Problem: find the biaxial strain in the (001) plane for which the volume per atom of RbOs2O6 (Fd-3m) equals 14.710 Å³ within a tolerance of 0.030 Å³. Calculations use PBEsol in Quantum ESPRESSO. Consider only 0, +1, +2 and +3 %, since runs at any other setting are not possible here.

At 0 %, the calculation yields 14.379 Å³. The current result is too low. It is known that stretching a crystal usually gives it more volume. The search therefore moves to +2 %, which gives 14.723 Å³. The result is within the tolerance of the target value, so no further run is needed. The search took two runs.